At which biaxial strain in the (001) plane does the minimum direct gap of TiCoSb (half-Heusler) reach 1.728 eV, within 0.008 eV? Calculations with LDA in CP2K answer this. Geometries come from a prior relaxation with PBEsol. The accessible settings are limited to -1.2, 0, +1.2 and +2.4 %.

Starting at 0 % gives 1.798 eV. Too high, with no direction known from one run. A second run at -1.2 % gives 1.802 eV. Turning to the other side, a run at +1.2 % gives 1.731 eV. The result is within the tolerance, so the search stops here, after three runs.